Out of 15 crystals of space group C222 we seek one whose maximum zone-centre phonon frequency without LO shift is 355.4 cm⁻¹ to within 10.0 cm⁻¹, computing the maximum zone-centre phonon frequency without LO shift for one candidate at a time with PET-OMat-S in UPET 0.3.1.

Earlier calculations give the volume per atom for every candidate, as the following table shows.

| candidate | volume per atom (Å³) |
|---|---|
| Hf3VSi8 | 15.36 |
| HfTi2VO8 | 12.29 |
| Al6AsP5 | 21.30 |
| Hf3NbSi8 | 15.82 |
| WMo2Si6 | 13.56 |
| Ti2Al6Mo | 16.32 |
| TiAl8Ag3 | 18.43 |
| Ta2NbSi6 | 14.73 |
| Hf3TaSi8 | 15.81 |
| In2SbP | 24.73 |
| Nb3Si4As2 | 15.47 |
| In8AuSb | 27.69 |
| ZnNiSn8 | 24.72 |
| Ta2NbSi2Ge4 | 15.88 |
| Ga3Ge2BiS8 | 20.80 |

A guide for the search comes from earlier results for crystals of space group C222. Within this group, a larger volume per atom mostly goes with a lower maximum zone-centre phonon frequency without LO shift.

We start with ZnNiSn8. Its maximum zone-centre phonon frequency without LO shift comes out as 175.1 cm⁻¹.

The result lies below the target, which points to a smaller volume per atom. The next candidate is TiAl8Ag3, with 18.43 Å³, and it gives 351.6 cm⁻¹.

That is within the tolerance, so this is the crystal the search was meant to find.